We have 11 crystals that contain manganese, and we want to find one with a Fermi velocity of 2.9 ×10⁵ m/s, within 0.1 ×10⁵ m/s. The Fermi velocity is calculated with LDA in VASP, one candidate at a time. The following table gives the mean atomic mass of each candidate. These values are known before the search begins.

| candidate | structure | mean atomic mass (u) |
|---|---|---|
| MnGa | P4/mmm | 62.3 |
| MnBN2 | P-6m2 | 23.4 |
| MnFeCoSi | F-43m | 49.5 |
| MnFe3 | P4/mmm | 55.6 |
| MnGa2Ni | Heusler | 63.3 |
| Ta2MnFe | P4/mmm | 118.2 |
| MnAlNi2 | Heusler | 49.8 |
| MnCu2 | P-3m1 | 60.7 |
| MnCo2Ge | Heusler | 61.4 |
| MnNi | R-3m | 56.8 |
| MnNi2Sn | Heusler | 72.8 |

Earlier results for crystals that contain manganese show that those with a higher mean atomic mass mostly have a higher Fermi velocity as well. We can use this to guide our choice among the candidates.

1. The first candidate is MnCo2Ge. Its Fermi velocity comes out as 4.2 ×10⁵ m/s.
2. The result is above the target. Moving to a lower mean atomic mass leads to MnBN2, whose mean atomic mass is 23.4 u. The calculation gives 0.8 ×10⁵ m/s.
3. A linear estimate from the last two results suggests a mean atomic mass of about 46.9 u. Among the crystals still left, MnFeCoSi is nearest, at 49.5 u. Its result is 1.5 ×10⁵ m/s.
4. Too low. So the next pick has a higher mean atomic mass. MnCu2, with 60.7 u, gives 3.5 ×10⁵ m/s.
5. The last two results define a straight line, and that line meets the target at a mean atomic mass of about 57.3 u. Of the remaining candidates, MnNi, with 56.8 u, is the best match. It gives 2.9 ×10⁵ m/s.

This lies close enough to 2.9 ×10⁵ m/s, so the search ends with this crystal after five runs.